For GaAs (zinc blende), the question is which biaxial strain in the (111) plane gives a phonon-limited electron mobility at 300 K normal to the strained plane of 8444.9 cm²/(V s), with a tolerance of 200.0 cm²/(V s). The runs use PBEsol in Quantum ESPRESSO 7.5. The mobility also draws on other calculations: HSE06 bands from VASP, and GGA electron–phonon couplings from Quantum ESPRESSO. Calculations are available only at -4.5, -3, -1.5 and 0 %.

The calculation at −3 %, the first in the series, gives 2884.5 cm²/(V s). That is too low. To find out which way the value moves, a second run is made at −4.5 %, and it gives 326.3 cm²/(V s). Drawing a straight line through the last two results puts the target near +0.3 %. The run is made at 0 %, the nearest available setting, and gives 9115.8 cm²/(V s). Since the target falls between the values at −3 % and 0 %, a run is made at −1.5 %, which lies in between. It gives 8506.7 cm²/(V s). With 8506.7 cm²/(V s) at −1.5 %, the target is met. The search needed four runs. To hit exactly 8444.9 cm²/(V s), interpolation between the runs suggests a setting of about −1.52 %.